# What biaxial strain in the (11-20) plane gives NiAg (R-3m) the mean nearest-neighbour distance we want?

The aim is to find the biaxial strain in the (11-20) plane that gives NiAg (R-3m) a mean nearest-neighbour distance of 2.7155 Å, within 0.0020 Å. This is worked out with a series of calculations using SevenNet-l3i5 in SevenNet. The choice is limited to the settings that can actually be calculated, namely 0, +1, +2 and +3 %.

A first calculation at +3 % yields 2.6981 Å. The opening run sat at one end of the range of settings, and its value was too low. With only one direction left to explore, we move to +1 %, which produces 2.7362 Å. A straight line through the last two runs reaches the target at about +2.1 %. The nearest available setting is +2 %, which gives 2.7159 Å. This meets the target of 2.7155 Å within the tolerance, so no further runs are needed. In all, the search took three runs.